The question was at which biaxial strain in the (010) plane the mean nearest-neighbour distance of Ga3InO6 (Cm) reaches 1.909 Å, to within 0.001 Å. I've tried to answer it with PET-OMat-S calculations in UPET. We can run at -3, -2, -1 and 0 %, but not at anything in between or beyond those.

To begin with I did a run at -2 % and got 1.894 Å. Because stretching a crystal usually moves its atoms apart, a value that is too low tells you which side of the range to search. I therefore went to 0 % and got 1.909 Å. That falls within the tolerance, so no further runs were needed.